Question: which of 14 nitrogen-doped crystals reaches a gap between filled and empty levels of 0.433 eV, within 0.040 eV? I answer it one calculation at a time, with PBEsol in the unnamed code. Known changes in volume per atom of the candidates, from earlier calculations:

```
candidate   crystal structure                     defect  change in volume (%)
BaGeB2O6                  R-3  N-doped, cell of 40 atoms                 0.534
WPbO4                  I4_1/a  N-doped, cell of 24 atoms                −1.782
ZrHf3O8                  Pmm2  N-doped, cell of 24 atoms                 0.647
Al2Ga2As3P              P-4m2  N-doped, cell of 32 atoms                −4.101
K2PtC2                  P-3m1  N-doped, cell of 30 atoms                 0.215
NbAlO4                   Pbcn  N-doped, cell of 48 atoms                 0.452
InCu7O4                  C2/m  N-doped, cell of 24 atoms                −1.968
Ba3SrTa2O9             P6_3/m  N-doped, cell of 30 atoms                 0.329
PbO2                     Pa-3  N-doped, cell of 48 atoms                 0.372
K2TaSbO6                Fm-3m  N-doped, cell of 40 atoms                 0.622
Si2CO6                     C2  N-doped, cell of 54 atoms                 1.262
La2MgHfO6              P2_1/c  N-doped, cell of 40 atoms                 0.388
AgSbS                    Pnma  N-doped, cell of 24 atoms                −3.829
SiGeO4                   Cmmm  N-doped, cell of 24 atoms                 0.977
```

Earlier results for nitrogen-doped crystals show that those with a larger change in volume per atom mostly have a larger gap between filled and empty levels. I use this to choose candidates. I start with N-doped K2TaSbO6. Its gap between filled and empty levels comes out at 0.000 eV. Below target. The next choice is N-doped Si2CO6, with a larger change in volume per atom of 1.262 %, giving 0.945 eV. The last two results, joined by a straight line, point to a change in volume per atom of about 0.915 %. I pick N-doped SiGeO4, at 0.977 %, and get 0.438 eV. That is the crystal sought. I needed three runs to find it.